# Choice of the biaxial strain in the (0001) plane for a wanted volume per atom in InAlN2 (R3m)

The volume per atom of InAlN2 (R3m) is to be brought to 12.942 Å³, within 0.020 Å³. The required biaxial strain in the (0001) plane is found by runs with PBEsol, done in Quantum ESPRESSO. No settings other than -1, -0.5, 0, +0.5 and +1 % can be used for the runs.

A first run at 0 % gives 12.853 Å³.

+0.5 % is chosen next. The reason is that the current value is too low and stretching a crystal usually gives it more volume. The run at +0.5 % gives 12.948 Å³.

This lies within the tolerance of the target. The search is finished after two runs.